Reaching a set transverse strain in Al3NiPtMo (Amm2) by changing the strain along [100] under uniaxial stress

For Al3NiPtMo (Amm2), which strain along [100] under uniaxial stress brings the transverse strain to -0.798 %, within 0.090 %? We calculate it with r2SCAN, using VASP. The available runs are at -2.4, -1.2, +1.2 and +2.4 % only.

At -1.2 % the result is 0.472 %. So far the result is too high. The physics helps here: a crystal that is stretched in one direction usually shrinks across it. Following that, we run +1.2 % and obtain -0.431 %. From the last two runs, a straight line gives about +2.2 %. Closest available is +2.4 %, which gives -0.834 %. That lands within the tolerance around the target -0.798 %, and we stop.